Which of 11 crystals that contain cadmium has a minimum direct gap of 0.643 eV, within 0.100 eV? To answer this, the minimum direct gap was calculated one candidate at a time using r2SCAN in GPAW.

For each of the candidates, the formation energy had already been calculated previously, and the values are listed below.

| candidate | structure | formation energy (eV/atom) |
|---|---|---|
| MgZnCd2S4 | Cm | −1.059 |
| Cd3SeS2 | P3m1 | −0.792 |
| CdPbSe2 | P3m1 | −0.576 |
| Ga2CdSe4 | I-4 | −0.752 |
| CdPbSeS | P6_3mc | −0.636 |
| Tl2CdCl4 | I4/mmm | −1.244 |
| Cd2P3I | C2/c | −0.370 |
| CdCu2GeTe4 | I-42m | −0.239 |
| Mg2CdWO6 | Imm2 | −2.167 |
| Ga2CdSnAs4 | I-42m | −0.310 |
| MgHfCdGeO6 | R3 | −2.498 |

Among crystals that contain cadmium, previous results suggest that when the formation energy is higher, the minimum direct gap is mostly smaller, so this relation was used to select candidates.

Starting with Cd2P3I, the minimum direct gap comes out as 1.907 eV.

Since the result is too high, I chose a crystal with a higher formation energy next, namely CdCu2GeTe4 (−0.239 eV/atom), and it gives 0.174 eV.

This is too low, so the next candidate should have a lower formation energy: Ga2CdSnAs4, with a formation energy of −0.310 eV/atom, which gives 0.234 eV.

Because none of the untried candidates has a formation energy between −0.370 eV/atom and −0.310 eV/atom, which is where the results and the search rule place the wanted crystal, we stopped after three runs. The closest value belonged to Ga2CdSnAs4, namely 0.234 eV.